Which of 14 crystals of space group I4/mmm has a mean nearest-neighbour distance of 2.7154 Å (tolerance 0.0300 Å)? Candidates are evaluated sequentially with PBEsol in the unnamed plane-wave code.

Known values of mean atomic mass for all candidates are as follows.

| candidate | mean atomic mass (u) |
|---|---|
| MgPd3 | 85.9 |
| CaPd2Si2 | 61.8 |
| Ge2SnSe3 | 83.5 |
| Zr2Sb | 101.4 |
| CaNi2Si2 | 42.7 |
| TaPd3 | 125.1 |
| Sc2Pb3O5F2 | 69.1 |
| Gd2SbO2 | 93.7 |
| La2Ag2Si3O10 | 43.4 |
| Mg3Zn2O5 | 28.4 |
| BaWSb2 | 141.2 |
| Zr3TiN4 | 47.2 |
| Nb2V | 78.9 |
| Co2NiMo2 | 73.7 |

Previous results for crystals of space group I4/mmm establish a tendency for the mean nearest-neighbour distance to be larger where the mean atomic mass is higher. The search makes use of this.

Initial candidate: Sc2Pb3O5F2, with 2.2113 Å. The last value lies below the target. Moving to a higher mean atomic mass, TaPd3 (125.1 u) is calculated, and 2.7391 Å is obtained. The crystal therefore matches the target of 2.7154 Å within tolerance, after two runs.